## Matching a desired electron affinity across films that contain oxygen

Calculations with GPAW 26.7.0 at the SCAN level are applied to 8 films that contain oxygen, one at a time, to find a crystal whose electron affinity is 5.290 eV within 0.100 eV. Before these calculations, all structures were relaxed using PBEsol. Previous calculations have established the band gap for each candidate, and the table that follows gathers these results.

\begin{tabular}{lrrr}
\hline
candidate & crystal structure & film & band gap (eV) \\
\hline
ZrO2(001) & – & 8 Å, O at the surface & 4.3 \\
TiO2(001) & – & 7 Å, O at the surface & 2.0 \\
SiO2(0001) & P3\_221 & 16.4 Å & 4.4 \\
SiGeO4(100) & P-42\_1m & 8.6 Å & 3.6 \\
Ti3S2O4(001) & – & 7 Å, S at the surface & 1.3 \\
Zr3Se2O4(001) & – & 8 Å, Se at the surface & 1.1 \\
Y2O3(001) & P-42\_1c & 11.7 Å & 2.8 \\
Ti3Se2O4(001) & – & 7 Å, Se at the surface & 0.8 \\
\hline
\end{tabular}

Earlier results for films that contain oxygen show that those with a larger band gap mostly have a smaller electron affinity, and this trend guided the choice of candidates.

1. SiO2(0001) is taken as the first candidate and yields 4.279 eV.
2. As the result falls short of the target, the search turns to a crystal with a smaller band gap, namely SiGeO4(100) (3.6 eV), and obtains 5.296 eV.

This value matches the target of 5.290 eV within the tolerance, so this crystal is the one sought.